# A crystal with the wanted Debye temperature among crystals that contain chromium

Task: among 15 crystals that contain chromium, locate one whose Debye temperature lies within 20.00 K of 745.68 K. Each candidate gets its own PET-OMat-S calculation in UPET. Each candidate comes with a known mean atomic mass, as follows:

```
candidate,mean atomic mass (u)
TiCrCN (Cm),31.47
TiCrC2 (R-3m),30.97
ZrTi6CrC4 (P-6m2),39.87
Li2CrTe2 (P-4m2),64.22
ZrCr4Mo3N8 (Cm),43.69
MnCrInCu (P4mm),71.33
Cr12CdHgGe2 (Fm-3),67.64
Hf4NbCrN6 (P-3m1),78.58
Cr6AlSiC4 (P-6m2),34.59
ZrCrN2 (P-6),42.81
ZrCrN2 (P4/mmm),42.81
CrCoPt2O4 (P-1),70.64
Nb2CrMoN2 (P2_1/m),60.30
Mn2CrSn (Heusler),70.15
CaCr4CoO8 (F-43m),31.07
```

Within crystals that contain chromium, earlier results show that a higher mean atomic mass mostly means a lower Debye temperature. The search relies on this rule for these crystals only.

First candidate: Hf4NbCrN6. Its Debye temperature comes out at 496.47 K. The result lies below the target. Next is Nb2CrMoN2, whose mean atomic mass is lower (60.30 u), and it yields 590.20 K. Since the value is too low, we try ZrCr4Mo3N8, which has a lower mean atomic mass (43.69 u). Result: 748.55 K. This is the crystal we want, and the search ends.